Runs with PBE+D3(BJ) in VASP determine at which biaxial strain in the (100) plane the density of Mo4Te3S5 (Cm) comes to 6.449 g/cm³, within 0.008 g/cm³. Calculations are available only at -1.5, -1, -0.5 and 0 %.

The run at -1.5 % comes first and gives 6.609 g/cm³. As the value is too high and stretching a crystal usually lowers its density, the next run uses -1 %. The result is 6.556 g/cm³.

By linear estimate from the last two runs, the target lies at about +0.01 %. The run at 0 %, the nearest setting available, gives 6.454 g/cm³. This is within tolerance of the target, 6.449 g/cm³, and the search ends after three runs.

The table lists every run above in the order carried out.

\begin{tabular}{lr}
\hline
strain (\%) & density (g/cm³) \\
\hline
-1.5 & 6.609 \\
-1 & 6.556 \\
0 & 6.454 \\
\hline
\end{tabular}